The target is a lattice parameter a of 3.70 Å for ScInAsCl (R3m), to within 0.02 Å. Runs with r2SCAN+rVV10 in VASP at different values of the pressure are used to locate it. We were able to run the calculations at 0, 2, 4 and 8 GPa, and at no other settings.

Starting at 4 GPa, we obtain 3.85 Å. With the value too high, the choice of the next setting follows from the fact that pressure usually shortens the lattice parameters. Accordingly, 8 GPa is tried next, and it yields 3.70 Å. This is within the tolerance, and the search ends with two runs in total.